The electron affinity of SrS3 (Aea2) is to be brought to 3.86 eV, within 0.02 eV, by choosing the thickness of a film with (010) faces. Calculations use optB88-vdW in CP2K 2026.2. All crystal structures had previously been relaxed using HSE06. Only the settings 4, 8.1, 12.1 and 16.1 Å are available for calculation.

Run 1 is at 8.1 Å and gives 3.74 eV. The value is too low. The direction is not yet known, so a further run is made at 16.1 Å. It yields 3.92 eV.

The target lies between the results at 8.1 Å and 16.1 Å. The next run is at 12.1 Å, between the two, and gives 3.86 eV. This result matches the target of 3.86 eV within the tolerance. The search ends here, after three runs.